I looked for a crystal among 14 crystals of space group I-42m whose density is 5.191 g/cm³ to within 0.050 g/cm³, computing one at a time with PBE in the unnamed plane-wave code. Candidates and their known mean atomic mass:

| candidate | mean atomic mass (u) |
|---|---|
| Cd3HgS4 | 83.3 |
| MgCd3Se4 | 84.7 |
| Ga3InAs4 | 78.0 |
| BaAg2GeS4 | 69.2 |
| Ga4As3P | 66.8 |
| Zn4S3O | 46.7 |
| RbAg2SnSe4 | 92.0 |
| YAl3N4 | 28.2 |
| Al3BAs4 | 48.9 |
| Al3InAs4 | 61.9 |
| Zr2PdSi4Ge | 59.2 |
| AlIn3Sb4 | 107.3 |
| ZnBe3Se4 | 51.0 |
| Ga4Sb3As | 89.9 |

The choice uses a trend from earlier results for crystals of space group I-42m: where the mean atomic mass is higher, the density is mostly higher too.

The first candidate is Cd3HgS4, with a density of 5.271 g/cm³.

Above the target. A lower mean atomic mass is tried with Ga3InAs4 (78.0 u), which gives 5.160 g/cm³.

It matches 5.191 g/cm³, which ends the search after two runs.